Question: which share of Si replaced by Sn gives Si3Ge3N8 (Pm) a lattice parameter c of 8.42 Å, within 0.04 Å? It is answered by runs with PBE in VASP 6.6.1. At settings other than 0, 33.3, 66.7 and 100 %, no runs are possible.

To begin, 0 % is tried, giving 7.90 Å. Result of the first run: too low, at an extreme setting. That leaves the settings on one side only. Next: 66.7 %, which gives 8.44 Å. That result is close enough to the target of 8.42 Å, and the search stops after two runs.